Adjusting the biaxial strain in the (0001) plane to set the mean nearest-neighbour distance of Co2PBr (P-6m2)

The task here is to find the biaxial strain in the (0001) plane at which the mean nearest-neighbour distance of Co2PBr (P-6m2) comes to 2.3399 Å, within 0.0008 Å. We answer it by calculation with r2SCAN in VASP 6.6.1. We are restricted to the settings -1.5, -1, -0.5 and 0 %, since these are the only ones for which calculations can be run.

At −1 %, the starting point, the result is 2.3297 Å.

It helps here to recall that stretching a crystal usually moves its atoms apart. The value obtained so far is too low, so the next run uses 0 %, on the side this indicates, and yields 2.3397 Å.

This is close enough to the target, and no further run is needed.